At which biaxial strain in the (11-20) plane does the mean nearest-neighbour distance of ZrRuC (P-62m) reach 2.3841 Å, within 0.0006 Å? Calculations with PBE in VASP 6.6.1 answer this. Only the settings -2.4, -1.2, 0, +1.2 and +2.4 % are available for a run, and the search stays within them.

The search begins at -2.4 %, which gives 2.3393 Å. At this point the value is too low. The next run uses -1.2 %, because stretching a crystal usually moves its atoms apart, and it gives 2.3615 Å. Drawing a straight line through the last two results, we expect the target at about 0.0 %. The closest setting we can use is 0 %, which yields 2.3844 Å. With this value inside the tolerance, no further run is needed.

All runs from the steps above appear in the table below, in the sequence in which they take place.

```
strain (%),mean nearest-neighbour distance (Å)
-2.4,2.3393
-1.2,2.3615
0,2.3844
```